# Finding the biaxial strain in the (001) plane that gives K2Te (antifluorite) a chosen strain normal to the plane

We want to know at which biaxial strain in the (001) plane the strain normal to the plane of K2Te (antifluorite) comes to 1.314 %, allowing a deviation of 0.100 %. Calculations with PET-MAD-S 1.6 in UPET give the answer. Calculations are available at -2, -1, +1 and +2 % and at no other settings.

We start at -1 %. This gives 0.643 %.

We know that a crystal that is stretched in a plane usually gets thinner across it. With the current value too low, this points to -2 % as the next setting, which gives 1.370 %.

This is within the tolerance, so the search ends after two runs.

Between the runs, an interpolation gives about -1.92 % as the point where the value equals 1.314 % exactly.